This search covers 9 crystals that contain strontium. It looks for a refractive index of 2.362, within 0.020. Each run is a PBE calculation in VASP for a single candidate. Earlier calculations give the minimum direct gap for every candidate. The table lists them.

| candidate | structure | minimum direct gap (eV) |
|---|---|---|
| SrC2 | C2/c | 2.6 |
| SrTi2SnO6 | P4mm | 2.3 |
| Sr2HfTiO6 | Pmm2 | 2.9 |
| SrO | rock salt | 3.4 |
| Sr2IN | R-3m | 1.9 |
| Sr3PbF8 | Pm-3m | 5.7 |
| BaSrHf2O6 | I-42m | 3.9 |
| Sr2ZrSnO6 | P4/mbm | 2.7 |
| Sr2CaO3 | P-3m1 | 3.5 |

Guide for the search: earlier results for crystals that contain strontium. In these, the refractive index is mostly lower where the minimum direct gap is larger. Run 1: BaSrHf2O6. Result: 2.124. Too low. The next pick is Sr2HfTiO6, whose minimum direct gap is smaller, at 2.9 eV. It gives 2.217. The result falls short. The search moves to a smaller minimum direct gap. The candidate is SrC2, at 2.6 eV. The result is 1.881. Against expectation, SrC2 moved the result away from the target. The minimum direct gap does not explain everything. Since the value is too low, Sr2IN follows. Its minimum direct gap of 1.9 eV is smaller. The calculation gives 2.353. This crystal matches the target of 2.362. The search is complete after four runs.